# A search over films with (110) faces that contain molybdenum for a target work function

The search runs over 12 films with (110) faces that contain molybdenum. The target work function is 4.562 eV, within 0.050 eV. One candidate at a time gets an r2SCAN calculation in VASP 6.6.1. Here is the mean nearest-neighbour distance of each candidate. We know these from earlier calculations.

| candidate | crystal structure | film | mean nearest-neighbour distance (Å) |
|---|---|---|---|
| W3Mo4(110) | C2/m | 4.3 Å | 2.479 |
| NbMo(110) | CsCl type | 6.8 Å | 2.749 |
| Ta2W2Mo3(110) | C2/m | 4.4 Å | 2.520 |
| TiMoN(110) | I4_1md | 5.9 Å | 1.976 |
| Nb2Mo3(110) | I4/mmm | 4.5 Å | 2.574 |
| V2RuMo(110) | Heusler | 6.4 Å | 2.551 |
| ZrAlMoN3(110) | I4mm | 6.5 Å | 2.027 |
| ReMoTe2S2(110) | Imm2 | 5.0 Å | 2.474 |
| Mo(110) | bcc | 6.6 Å | 2.665 |
| W6Mo(110) | C2/m | 8.7 Å | 2.627 |
| WMoSi4(110) | P4/mmm | 9.0 Å | 2.531 |
| WMo(110) | CsCl type | 13.3 Å | 2.686 |

Earlier results for films with (110) faces that contain molybdenum show a trend. Those with a larger mean nearest-neighbour distance mostly have a larger work function. We use this to guide the choice.

We calculate Mo(110) first and get 4.710 eV.

Above target. We go to Nb2Mo3(110), with its smaller mean nearest-neighbour distance of 2.574 Å, and get 4.363 eV.

A linear estimate from the last two points says the mean nearest-neighbour distance should be about 2.626 Å. The closest remaining candidate is W6Mo(110), with 2.627 Å. Its result is 4.594 eV.

That result falls inside the tolerance. The search ends here with this crystal, after three runs.